## Finding the share of In replaced by Al that gives In2AsP (Cm) the wanted density

I am looking for the share of In replaced by Al at which the density of In2AsP (Cm) comes to 3.767 g/cm³ (within 0.100 g/cm³), using PET-OMAD-S+D3(BJ) in UPET 0.3.1. I have set up calculations at 0, 25, 62.5, 75 and 100 % only. Settings between these values are not possible.

My first calculation was at 0 %. The result is 5.362 g/cm³. Since the first value, taken at one end of the available settings, was too high, the remaining candidates all lie on a single side. Next comes 25 %, and it gives 4.917 g/cm³. The linear estimate from the last two runs is about 90 %. At 100 %, the nearest setting I can use, the result is 3.152 g/cm³. Fitting a line to the last two runs puts the target at about 74 %, so I went to 75 % as the nearest setting. It gives 3.818 g/cm³. This meets the target within the tolerance, so I concluded the search after four runs.